The target is a density of states near the Fermi level of 1.86 states/eV per atom ± 0.02 states/eV per atom for Sc3Cd (P6_3/mmc). The required thickness of a film with (0001) faces is found from PBE runs in Quantum ESPRESSO. Calculations are available only at 7.8, 10.4, 13 and 15.6 Å.

We begin at 15.6 Å and obtain 1.72 states/eV per atom. The first run, at an extreme setting, gave a value too low, so only settings on one side remain. 13 Å is next and gives 1.75 states/eV per atom.

Moving further in the same direction, to 10.4 Å, yields 1.86 states/eV per atom. This is within tolerance, and the search ends.

Below, each run is listed in the order in which it was made.

\begin{tabular}{lr}
\hline
thickness (Å) & DOS within 0.2 eV of the Fermi level (states/eV per atom) \\
\hline
15.6 & 1.72 \\
13 & 1.75 \\
10.4 & 1.86 \\
\hline
\end{tabular}